# Selecting one of the films with (100) faces that contain lead by its surface energy

One at a time, candidates from 13 films with (100) faces that contain lead are calculated with PET-OMAD-S in UPET 0.3.1, until one shows a surface energy of 0.385 J/m² within 0.030 J/m².

The candidates and their mean nearest-neighbour distance, as found in earlier calculations, are as follows.

| candidate | crystal structure | film | mean nearest-neighbour distance (Å) |
|---|---|---|---|
| GePb2(100) | I-4m2 | 7.0 Å | 2.788 |
| RuPb2(100) | rutile | 6.7 Å | 2.669 |
| Ca2Au2Pb(100) | P4/mbm | 7.9 Å | 2.943 |
| ZnCu2PbS4(100) | I-4 | 11.1 Å | 2.262 |
| PbBr2(100) | rutile | 14.1 Å | 2.909 |
| MgPb(100) | C2/m | 5.5 Å | 3.116 |
| Pb5Te2Se3(100) | C2/m | 19.1 Å | 2.957 |
| SiGe2Pb(100) | Pmn2_1 | 10.5 Å | 2.479 |
| Si2Ge3Sn6Pb(100) | C2 | 6.6 Å | 2.674 |
| PbTe(100) | NiAs type | 8.9 Å | 3.061 |
| Y2Pd2Pb(100) | P4/mbm | 11.6 Å | 2.832 |
| CsPbBr3(100) | I4/mcm | 12.2 Å | 3.038 |
| Pb5SeS4(100) | Immm | 4.3 Å | 2.708 |

Among films with (100) faces that contain lead, a larger mean nearest-neighbour distance has mostly gone with a lower surface energy in earlier results, and the search uses this as a guide.

Starting with RuPb2(100), the surface energy comes out at 0.886 J/m². Since the value is too high, the search turns to a larger mean nearest-neighbour distance, choosing PbTe(100) (3.061 Å). It gives 0.303 J/m². On a straight line through the two latest results, the target corresponds to a mean nearest-neighbour distance near 3.006 Å. Next is CsPbBr3(100), the closest of those left at 3.038 Å. It gives 0.121 J/m². This step, to CsPbBr3(100), went against the rule of thumb and away from the target. The mean nearest-neighbour distance is therefore not everything, and the search continues. To bring the value up, a crystal with a smaller mean nearest-neighbour distance is chosen: Y2Pd2Pb(100), at 2.832 Å. It gives 1.156 J/m². Joining the last two results with a straight line points to a mean nearest-neighbour distance of roughly 2.985 Å. Of those left, Pb5Te2Se3(100), at 2.957 Å, is nearest. It gives 0.405 J/m². Since the value is within the tolerance, this crystal is the answer, and no further crystals need to be checked.